Which of 11 crystals of space group R3 that contain oxygen has a mean nearest-neighbour distance of 1.9045 Å, to within 0.0070 Å? Candidates are calculated one after another with PBEsol in the unnamed plane-wave code.

The values of the mean atomic mass, known beforehand for all candidates, are given in the table below.

| candidate | mean atomic mass (u) |
|---|---|
| YAlIn2O6 | 44.2 |
| Mn2FeAuO6 | 45.9 |
| Ni3SO6 | 30.4 |
| MnBiO3 | 62.4 |
| SrZnSn2O6 | 48.6 |
| Sc3AlO6 | 25.8 |
| Mn2FeAgO6 | 37.0 |
| AlGa2InO6 | 37.7 |
| Mn2FeCuO6 | 32.5 |
| Mg2CdHg3O6 | 71.6 |
| AlGaIn2O6 | 42.2 |

For crystals of space group R3 that contain oxygen, previous results show a tendency for the mean nearest-neighbour distance to be larger where the mean atomic mass is higher. This is used to guide the search.

The first candidate is Ni3SO6, whose mean nearest-neighbour distance comes out as 1.7867 Å. Too low. The search turns to SrZnSn2O6, whose mean atomic mass of 48.6 u is higher, and finds 2.0854 Å. Linear estimation from the two latest results points to a mean atomic mass near 37.6 u. The remaining candidate closest to this is AlGa2InO6 (37.7 u), for which the result is 1.9362 Å. The straight line defined by the last two results meets the target at a mean atomic mass of approximately 35.4 u. The next calculation is therefore for Mn2FeAgO6, whose mean atomic mass of 37.0 u is the closest available, and it gives 1.9002 Å. This is close enough to the target of 1.9045 Å, and the search concludes with this crystal after four runs.